This entry searches for the biaxial strain in the (001) plane at which the volume per atom of MgZnF4 (P-42_1m) is 12.22 Å³, allowing 0.02 Å³. PBE calculations in VASP 6.6.1 supply the values. The calculations can be set up at 0, +1, +2 and +3 %, and at no other settings.

At 0 % the result is 11.76 Å³. The value so far is too low. Since stretching a crystal usually gives it more volume, the next run moves to +1 %, which gives 11.91 Å³. Linearly, the last two runs point to about +3.1 %. The run at +3 %, as close as the settings allow, gives 12.22 Å³. This lies within the tolerance of the target, so the search ends here.